The target is a density of 7.20 g/cm³ for MoAsP (Cm), with a tolerance of 0.01 g/cm³. The setting to be varied is the strain along [100] under uniaxial stress. All runs use PBEsol in VASP 6.6.1. Only the settings 0, +0.8, +1.6 and +2.4 % can be computed. Values between them are not available.

At +1.6 %, the starting point, the value is 7.16 g/cm³. The current value is too low. We recall that stretching a crystal usually lowers its density. This points to 0 % as the next setting, and the calculation gives 7.23 g/cm³. Drawing a straight line through the last two points, we expect the target near +0.69 %. The run at +0.8 %, the nearest setting, gives 7.19 g/cm³. That value falls within the tolerance, and the search stops here.